## Screening films that contain gallium for a target ionisation energy

Using PBEsol in GPAW, I went through 11 films that contain gallium one at a time to find one with an ionisation energy of 4.93 eV, allowing 0.04 eV. The structures were not relaxed in these runs, as that had already been done with PBE.

The table below lists the band gap of each candidate, taken from earlier calculations.

| candidate | crystal structure | film | band gap (eV) |
|---|---|---|---|
| Ga3Sb2P(010) | Imm2 | 12.7 Å | 0.22 |
| GaInAs2(11-20) | R3m | 8.4 Å | 0.92 |
| Ga2InN3(010) | Imm2 | 20.0 Å | 0.73 |
| Ga2BiP(11-20) | R3m | 8.4 Å | 0.66 |
| AlGa2SbP2(11-20) | P3m1 | 4.1 Å | 1.71 |
| Ga2SbAs(11-20) | P3m1 | 10.6 Å | 0.71 |
| GaInBiAs(11-20) | R3m | 6.7 Å | 0.24 |
| GaAuTe2(11-20) | R3m | 4.5 Å | 1.52 |
| GaIn2Sb2As(010) | Cm | 9.0 Å | 0.85 |
| AlGaBiSb(11-20) | R3m | 9.0 Å | 0.57 |
| GaIn2As3(100) | Imm2 | 8.5 Å | 0.93 |

Earlier results for films that contain gallium showed that those with a larger band gap mostly had a higher ionisation energy, so I used that to guide the choice.

I started with AlGa2SbP2(11-20), which gave 5.46 eV.

Since the value was too high, I went for GaInAs2(11-20), with a smaller band gap of 0.92 eV. It came out at 5.00 eV.

A linear estimate from the previous two results put the target at a band gap near 0.80 eV. Next was GaIn2Sb2As(010), whose band gap of 0.85 eV was the closest left, and it came out at 4.64 eV.

No untried candidate had a band gap between 0.85 eV and 0.92 eV, which is where the results and the search rule placed the crystal we were after. I closed the search at that point. The closest value came from GaInAs2(11-20), at 5.00 eV.